Finding the biaxial strain in the (001) plane that gives TiNbCu4 (Amm2) a target strain normal to the plane

Using PBEsol in VASP, we looked for the biaxial strain in the (001) plane at which the strain normal to the plane of TiNbCu4 (Amm2) equals 1.224 % to within 0.100 %. Runs are only possible at the following settings: -1, -0.5, +0.5 and +1 %.

A first run at −0.5 % comes out at 0.579 %. Our current value is too low. Physics points the way here: a crystal that is stretched in a plane usually gets thinner across it. Following that, we moved to −1 % and obtained 1.156 %. The result is within the tolerance, which completes the search after two runs.